Calculations with rev-vdW-DF2 in VASP were used to find the biaxial strain in the (010) plane that brought the in-plane stress of Mo2TeSe3 (Imm2) to 5.228 GPa, within 0.600 GPa. We could run the calculations at -3, -1.5, +1.5 and +3 %, and at no other settings.

First run at +1.5 %: 2.723 GPa.

So far the result was too low. It is known that more stretching needs more tensile stress. On that basis +3 % was chosen next. It gave 5.180 GPa.

This result was close enough to the target of 5.228 GPa, within the tolerance, and the search was finished.